We want to find the pressure at which the lattice parameter c of Sn (I4_1/amd) comes to 3.127 Å, to within 0.004 Å, using PBE+D3(BJ) calculations in CP2K. The calculations can be done at 0, 1.5, 3 and 4.5 GPa and at no other settings.

A first run at 0 GPa yields 3.205 Å. Our current value was too high. Physics helps here: pressure usually shortens the lattice parameters. That fixes the side of the next setting, 3 GPa, and the run there gave 3.149 Å. From a linear estimate through the last two points, the target lies near 4.2 GPa. We ran the closest available setting, 4.5 GPa, and obtained 3.125 Å. This lies close enough to the target value of 3.127 Å, so no further runs are needed.

The runs described so far are summarised below, in the order in which we made them.

```
pressure (GPa)  c (Å)
0               3.205
3               3.149
4.5             3.125
```